Aim: find which of 12 crystals of three elements has a transverse speed of sound of 1.56 km/s, within 0.20 km/s. The transverse speed of sound is calculated with revPBE in SIESTA 5.4.2, one candidate at a time.

For every candidate, the mean atomic mass is known in advance. It is listed below.

\begin{tabular}{lrr}
\hline
candidate & structure & mean atomic mass (u) \\
\hline
Al3As2P & P3m1 & 43.6 \\
Co2NiS4 & C2/m & 43.5 \\
BaTaO3 & cubic perovskite & 73.3 \\
YAlN2 & P3m1 & 36.0 \\
LiBiO3 & R-3 & 52.8 \\
TiTaC2 & P4/mmm & 63.2 \\
K4HgAs2 & R-3m & 72.4 \\
TiMoN2 & P-3m1 & 43.0 \\
CsHg4As3 & P4/mmm & 145.0 \\
Al2NiCu & P4/mmm & 44.1 \\
Pb2SeS & P3m1 & 131.4 \\
TiNbC2 & P4/mmm & 41.2 \\
\hline
\end{tabular}

The choice uses a trend seen before in crystals of three elements. Crystals of this kind with a higher mean atomic mass mostly have a lower transverse speed of sound.

Al3As2P is calculated first. The transverse speed of sound is 3.69 km/s. Too high. So the next candidate has a higher mean atomic mass. This is BaTaO3, at 73.3 u. Result: 3.24 km/s. Above the target. Next candidate: Pb2SeS, with a higher mean atomic mass of 131.4 u. Result: 1.62 km/s. This crystal meets the target. The search is complete.